At which biaxial strain in its plane does the film height of ZrHf2Se6 (single layer) reach 3.048 Å, within 0.010 Å? Calculations with PBEsol in VASP 6.6.1 answer this. The available settings are -3, -1.5, 0, +1.5 and +3 %, and no others can be run.

Starting at +1.5 %, the calculation gives 3.097 Å.
The value is too high. With only one run the direction is unknown, so the next run is at -1.5 %. It gives 3.197 Å.
A linear estimate from the last two runs points to about +3.0 %. The closest setting on offer is +3 %. It gives 3.045 Å.
This result is close enough to the target, so no further run is needed.